# Selecting one of the crystals of space group P2/m by its band gap

The search looks among 10 crystals of space group P2/m for one with a band gap of 1.5 eV, to within 0.1 eV. Candidates are calculated one after the other with WC in FLEUR. The crystal structures had been relaxed with LDA before these calculations. Below, each candidate is listed with its mean atomic mass, which is known beforehand.

\begin{tabular}{lr}
\hline
candidate & mean atomic mass (u) \\
\hline
Zn2Co4AgAu & 83.9 \\
YScGa2N4 & 41.2 \\
InCdS2Cl & 65.4 \\
YScIn2N4 & 52.4 \\
YScGaInN4 & 46.8 \\
CoPtMo2Si8 & 55.9 \\
CoPtRu2Si8 & 56.7 \\
ScCdS2Cl & 51.4 \\
CoPtRuMoSi8 & 56.3 \\
AlCdS2Cl & 47.8 \\
\hline
\end{tabular}

For crystals of space group P2/m, earlier results suggest that the band gap is mostly smaller where the mean atomic mass is higher. The choice of candidates follows this trend.

First, CoPtMo2Si8 is calculated. Its band gap is 0.0 eV.

To bring the value up, a crystal with a lower mean atomic mass is chosen: YScGaInN4, at 46.8 u. It gives 1.5 eV.

The result for YScGaInN4, 1.5 eV, meets the target, ending the search after two runs.